# Finding the strain along [110] under uniaxial stress that sets the band gap of CdCu2SiTe4 (I-42m)

For CdCu2SiTe4 (I-42m), the strain along [110] under uniaxial stress is changed until the band gap is 0.25 eV, within 0.01 eV. All runs are done with WC in GPAW. The structures used here were relaxed with PBEsol before these calculations were made. Only the values 0, +0.8, +1.6 and +2.4 % can be sampled in the calculations.

We start at 0 %. The result is 0.32 eV. Run one used the outermost setting, and the value came out too high. The remaining settings are all on one side. The search moved to +1.6 %. This run gave 0.25 eV. This result lies close enough to the target of 0.25 eV. The search stops after two runs.